## Search over pressure for a prescribed density of Ti2TaNbCo8 (R3m)

This search determines the pressure that brings the density of Ti2TaNbCo8 (R3m) to 9.437 g/cm³, within 0.010 g/cm³. Calculations use PBE and are performed in SIESTA. Runs are available only at the following settings: 0, 2.5, 5 and 7.5 GPa.

The first run is made at 0 GPa and gives 9.330 g/cm³.

The current result is too low. It is known that pressure raises the density. Accordingly, 2.5 GPa is chosen next. Result: 9.430 g/cm³.

This value lies within the tolerance around the target of 9.437 g/cm³, so the search stops here.